## Adjusting share of As replaced by Sb to reach a set mean nearest-neighbour distance for GaAs (zinc blende)

For GaAs (zinc blende), the share of As replaced by Sb giving a mean nearest-neighbour distance of 2.49 Å within 0.01 Å is sought by calculation (PBE, Quantum ESPRESSO). The calculations can be done at 0, 25, 50, 75 and 100 % and at no other settings.

Initial setting 50 %. Result: 2.56 Å.

With the value too high and only one run so far, the next run is at 0 %. It gives 2.49 Å. That meets the target 2.49 Å within tolerance. Search stopped after two runs.